### Tuning the band gap of WMoO6 (Pm) by biaxial strain in the (001) plane

I now ask what biaxial strain in the (001) plane brings the band gap of WMoO6 (Pm) to 1.17 eV, allowing a tolerance of 0.04 eV. To find out, I carried out a series of PBEsol calculations in GPAW. The atomic positions and cell shapes are those obtained by an earlier relaxation with rVV10. The available data are limited to the settings -3, -1.5, 0, +1.5 and +3 %.

The run at 0 %, with which I began, gives 1.37 eV.

The result exceeds the target. To learn which way to proceed, I ran a second calculation at +1.5 %, with the result 1.59 eV.

The straight line through the previous two results meets the target near −1.4 %. I chose −1.5 % as the closest setting and obtained 1.15 eV.

This lies within the tolerance of the target, so I end the search here, after three runs.